**A step-by-step search among crystals of space group Pm that contain nitrogen for a target Young's modulus**

We have 10 crystals of space group Pm that contain nitrogen. We want one with a Young's modulus of 98.7 GPa, give or take 7.0 GPa. Each candidate is calculated separately with PET-MAD-S 1.6 in UPET 0.3.1. Here is a table of the formation energy for all candidates. The values come from earlier calculations.

```
candidate       formation energy (eV/atom)
Si3Ge2SnN8                         −0.5916
Al6GaInN8                          −1.2978
Al2GaInN4                          −0.9763
TaNb4C2N3                          −1.0276
TiSi4GeN8                          −1.1295
ZrHf3Si2N2                         −1.1865
GaIn3As2N2                         −0.1520
Al4PN3                             −1.1614
Al2Ga4In2As5N3                     −0.3088
Al6In2As5N3                        −0.5496
```

Earlier work on crystals of space group Pm that contain nitrogen gives us a hint. If the formation energy is higher, the Young's modulus is mostly lower. We follow this hint when choosing. We start with TiSi4GeN8. The calculation gives 224.6 GPa. The result is above what we want. We turn to Si3Ge2SnN8, which has a higher formation energy of −0.5916 eV/atom. Its calculation gives 222.8 GPa. The target is lower than this. We move to a crystal with a higher formation energy. That is Al2Ga4In2As5N3, at −0.3088 eV/atom. The result is 117.4 GPa. By a straight line through the last two points, the target lies near −0.2586 eV/atom in formation energy. GaIn3As2N2 (−0.1520 eV/atom) is nearest and gives 101.5 GPa. So this crystal matches the target of 98.7 GPa. We can stop the search now.